Our question is simple to state: what share of Sb replaced by As brings the lattice parameter a of InSb (zinc blende) to 6.121 Å, to within 0.020 Å? Calculations with r2SCAN in VASP 6.6.1 will tell us. Runs are available at 0, 25, 50, 75 and 100 % and at no other settings.

We start at 25 % and get 6.450 Å.

We are above the target, so we need a second point to see the trend. At 0 % we get 6.559 Å.

That was the wrong direction. Turning around, we try 75 % and get 6.226 Å.

Drawing a straight line through the last two results, we expect the target near 99 %. We run at 100 %, the closest setting we can use, and get 6.108 Å.

We are now close enough to the target of 6.121 Å, and the search is complete after four runs.